**Biaxial strain in the (010) plane required for a target volume per atom in Cd5Hg3Te8 (Pm)**

The aim was a volume per atom of 35.4 Å³ for Cd5Hg3Te8 (Pm), with a tolerance of 0.1 Å³, reached by varying the biaxial strain in the (010) plane. All runs were done in UPET at the PET-OMAD-S level. Runs were available for -3, -1.5, 0, +1.5 and +3 %, and only for these.

A first run was made at 0 %. It gave 34.4 Å³. The result up to this point was too low, and stretching a crystal usually gives it more volume. The search accordingly moved to +1.5 %, where the value was 34.9 Å³. Taking a straight line through the previous two runs, the target lay at about +3.0 %. +3 % was the nearest setting available and gave 35.4 Å³. Since this met the target within the tolerance, the search was complete after three runs.

Every run mentioned above appears in the table that follows, ordered as it was carried out.

```
strain (%),volume per atom (Å³)
0,34.4
1.5,34.9
3,35.4
```